Finding the thickness of a film with (11-20) faces that gives MgZnCdO3 (P3m1) a chosen minimum direct gap

This section describes a search for the thickness of a film with (11-20) faces that brings the minimum direct gap of MgZnCdO3 (P3m1) to 1.11 eV, within a tolerance of 0.02 eV. All runs used PBE in VASP. The setting can take only the values 5, 6.7, 8.4 and 10.1 Å, and no other values were available for the calculations.

The search begins at 8.4 Å, with a result of 1.17 eV. This lies above the target. To learn in which direction the value changes, a second run was made at 6.7 Å, giving 1.34 eV. The change was in the wrong direction, so we tried 10.1 Å, on the opposite side. This gives 1.10 eV. The result falls within the tolerance, which completes the search after three runs.